At which pressure does Mn6NiIrN2 (P4/mmm) have a mean nearest-neighbour distance of 1.991 Å, within 0.001 Å? Calculations with r2SCAN in the unnamed code provide the answer. Runs exist for 0, 2.5, 5 and 10 GPa and for no other settings, so the question has to be answered on this grid.

The first run, at 5 GPa, gives 1.986 Å.

Our current result is too low. We know from physics that pressure usually brings the atoms closer together. This points to 2.5 GPa as the next setting, and the calculation gives 1.991 Å. This agrees with the target within the tolerance, which concludes the search.